## Screening crystals that contain aluminium for a given elastic constant C44

This section looks for an elastic constant C44 of 69.1 GPa, within 4.0 GPa, among 16 crystals that contain aluminium. We compute the elastic constant C44 of each candidate separately, with MACE-MPA-0 in MACE 0.3.16.

For each candidate, the volume per atom is known from earlier work. The table collects these results.

```
candidate	volume per atom (Å³)
ScAl2InS6 (R3)	19.641
Al2CS (P-4m2)	15.302
GaAlAs2 (P-4m2)	23.555
AlGaAg2O4 (P-6m2)	12.017
TaAlAgRu (F-43m)	15.810
TaAlWC (R3m)	14.246
Al2CuAgTe4 (I-42m)	29.879
LaScAl2O6 (P-3m1)	12.005
Al5Mo3 (P4/mmm)	15.097
Al4Co3Ni4 (P3m1)	12.149
Al4Ga3As7 (R3m)	23.479
TaAlCoRh (P4mm)	13.897
Al7Co4Cu3 (P3m1)	13.013
YAl2BiO6 (P-3m1)	12.599
AlCuHg2Se4 (I-4)	26.281
AlGa4P5 (I-4)	20.871
```

For crystals that contain aluminium, a larger volume per atom mostly goes with a lower elastic constant C44. The search uses this trend to pick candidates.

The first candidate is AlCuHg2Se4. Its elastic constant C44 comes out at 26.4 GPa. The result is too low. We turn to a smaller volume per atom and choose AlGa4P5 (20.871 Å³). It yields 53.1 GPa. The last two results suggest, on a straight line, a volume per atom of about 17.629 Å³. So TaAlAgRu comes next, with 15.810 Å³. It gives 56.6 GPa. The value falls short of the target. A smaller volume per atom is called for. TaAlCoRh has 13.897 Å³ and gives 90.0 GPa. A linear estimate from the last two results points to a volume per atom near 15.094 Å³. The closest remaining candidate is Al5Mo3 (15.097 Å³). Its result is 71.0 GPa. This is the crystal that was sought.